## Picking from crystals of space group P-6m2 the crystal closest to a target volume per atom

We look among 10 crystals of space group P-6m2 for one whose volume per atom is 12.2 Å³, to within 0.6 Å³. Each candidate is calculated separately with PBE in VASP. Each candidate with its mean atomic mass, which we already have:

```
candidate,mean atomic mass (u)
Mn2Al2Cu,45
LiB7,10
In2SbN,91
Al4B3P,21
VMoTe4,110
YPtS2,87
Bi3Br2,157
ZrSi7,36
Zr2Br3Cl,76
CaLi6N2,12
```

The choice is guided by earlier results for crystals of space group P-6m2, in which a higher mean atomic mass mostly meant a larger volume per atom. We start with In2SbN, which gives 20.2 Å³. Too high, so we go to a lower mean atomic mass: Zr2Br3Cl (76 u), which gives 27.9 Å³. The rule of thumb fails for Zr2Br3Cl: its result moves away from the target. The mean atomic mass is not the whole story, and we keep going. Since that is too high, we pick a crystal with a lower mean atomic mass, namely Al4B3P at 21 u. It gives 12.2 Å³. So this is the crystal we were looking for.